For 13 crystals of space group P3m1, the aim was to find one with a Debye temperature of 198.2 K, within 20.0 K. The Debye temperature was obtained one candidate at a time, with PET-OMat-S in UPET. The mean nearest-neighbour distance of each candidate is known from earlier calculations and is listed below.

| candidate | mean nearest-neighbour distance (Å) |
|---|---|
| Ni3PtSiGe | 2.41 |
| ZrTaCN | 2.27 |
| Hg6Te3Se2S | 2.74 |
| Cd2PCl | 2.57 |
| Cd2HgSeS2 | 2.60 |
| Co2CuAg | 2.50 |
| Hf5NbCN5 | 2.26 |
| NbCrW2N4 | 2.15 |
| Ti2AlW2C3 | 2.22 |
| AlAuTe2 | 2.68 |
| VGeSnC | 2.14 |
| AlNiPt | 2.49 |
| NiCuIr | 2.54 |

Earlier results for crystals of space group P3m1 show that those with a larger mean nearest-neighbour distance mostly have a lower Debye temperature, and this was used to guide the choice of candidates. First, ZrTaCN was calculated, with a result of 526.3 K. The result exceeded the target, and AlAuTe2, whose mean nearest-neighbour distance was 2.68 Å, was chosen for its larger mean nearest-neighbour distance. It gave 131.2 K. By a linear estimate through the last two results, the target lies at a mean nearest-neighbour distance of about 2.61 Å. Among the remaining candidates, Cd2HgSeS2 is closest, at 2.60 Å, and gave 189.3 K. The target of 198.2 K is met within the tolerance, so this crystal is the one that was sought.